A sequence of runs with PBE+D3(BJ) in VASP is carried out to identify the strain along [0001] under uniaxial stress at which the density of SnSe2 (CdI2 type) equals 6.08 g/cm³ within 0.01 g/cm³. The settings considered here are restricted to -2.25, -1.5, -0.75 and 0 %.

The search is begun at 0 %, where 5.98 g/cm³ is found. It is known that stretching a crystal usually lowers its density. With the current value too low, the calculation was therefore repeated at -0.75 %, which yielded 6.02 g/cm³. The last step went in the right direction but not far enough, so -2.25 % is tried next. It gives 6.08 g/cm³. This lies within the tolerance, and the search was concluded after three runs.